Which of 10 crystals that contain silicon has a formation energy of -2.932 eV/atom, within 0.100 eV/atom? We calculate the formation energy with PBE in CP2K, one candidate at a time.

Earlier calculations give the volume per atom of each candidate, as the following table lists.

```
candidate,structure,volume per atom (Å³)
ScTaSi2O8,I-4m2,10.6
Si2SnC,Pmm2,17.9
TiPdSi2,P2_1/m,15.2
ZrSi5C6,P3m1,11.4
CoPtSiGe,P4mm,14.0
Pt4Si3Ge,Pm,15.8
NiPtSi2,Pmn2_1,13.9
MgSiAs2,I-42d,24.3
Zr2HfSiO8,C222,12.9
Si5Ge6Sn,C2,23.3
```

The choice follows a trend from earlier results for crystals that contain silicon: those with a larger volume per atom mostly have a higher formation energy. A first calculation for Si2SnC yields 0.511 eV/atom. Too high, so we pick a crystal with a smaller volume per atom, namely ScTaSi2O8 at 10.6 Å³. It yields -2.905 eV/atom. This crystal is therefore the one the search looks for.